Crystals that contain sulfur screened for a target maximum zone-centre phonon frequency without LO shift

Task: among 15 crystals that contain sulfur, find one with a maximum zone-centre phonon frequency without LO shift of 492.7 cm⁻¹ ± 10.0 cm⁻¹. Candidates are calculated one by one with PET-MAD-S 1.6 in UPET.

From earlier calculations, the mean nearest-neighbour distance is available for every candidate. These values are tabulated below.

```
candidate          mean nearest-neighbour distance (Å)
Ba2NbSbS6 (P-3m1)                                2.675
Sb3Se2S (P-3m1)                                  2.918
Zn4CdTe4S (Imm2)                                 2.548
GeSn2S3 (P-3m1)                                  2.825
Mg2Ag2CS (P4mm)                                  2.263
Ta2S5 (Pbam)                                     2.287
Mg4Te2SeS (Cm)                                   2.577
GeSn4Te3S2 (I4mm)                                2.846
ScAs2S4I (P4/mmm)                                2.535
ZnGeSeS (Pmm2)                                   2.456
K2ZrWS6 (P4/mmm)                                 2.597
LiCu2SbS4 (I-42m)                                2.325
AlAgSeS (R3m)                                    2.321
Cu2HgSbS4 (I-42m)                                2.366
MgZn2CdS4 (P3m1)                                 2.376
```

Among crystals that contain sulfur, earlier results indicate that a larger mean nearest-neighbour distance mostly goes with a lower maximum zone-centre phonon frequency without LO shift. The choice of candidates was guided by this.

The first candidate is Cu2HgSbS4. Its maximum zone-centre phonon frequency without LO shift comes out as 275.7 cm⁻¹.

Below target, hence a candidate with a smaller mean nearest-neighbour distance: Mg2Ag2CS (mean nearest-neighbour distance 2.263 Å) gives 555.4 cm⁻¹.

A straight line through the last two results puts the target at a mean nearest-neighbour distance of about 2.286 Å. Of those left, Ta2S5 comes nearest (2.287 Å) and gives 498.6 cm⁻¹.

The crystal sought is therefore this one. No further candidates were examined.